## Change in volume per atom of CO2 (R-3c) as a function of pressure

For CO2 (R-3c), we searched for the pressure at which the change in volume per atom equals −14.9 % to within 0.6 %, using HSE06+D3 as implemented in VASP 6.6.1. Runs could be performed only at 1, 2, 3 and 4 GPa.

We started at 4 GPa, which gives −22.2 %. Because the first run was made at an extreme setting and its value came out too low, the search can move in one direction only. With 2 GPa, the result is −15.3 %. With this, the target of −14.9 % is met within the tolerance, and the search is finished after two runs.